Finding the pressure at which SnS2 (Fd-3m) reaches a given minimum direct gap

The task is to find the pressure at which SnS2 (Fd-3m) has a minimum direct gap of 2.440 eV, within 0.008 eV. For this, calculations are made with GLLB-SC in GPAW. A different method, HSE06, had been used to relax the crystal structures before these calculations were made. Calculations can be run only at the following settings: 0, 1, 2 and 3 GPa.

First, the calculation is run at 0 GPa, giving 2.608 eV. The search was started at an extreme setting, and the result came out too high. Only one direction is left open. With 1 GPa, the next run yields 2.552 eV. A straight line through the last two runs reaches the target at about 3.0 GPa. The nearest setting available is 3 GPa, where 2.440 eV is obtained. The difference from the target, 2.440 eV, is now within the tolerance, so the search can be ended.

In the following table, the runs are shown in the sequence in which they were made.

| pressure (GPa) | minimum direct gap (eV) |
|---|---|
| 0 | 2.608 |
| 1 | 2.552 |
| 3 | 2.440 |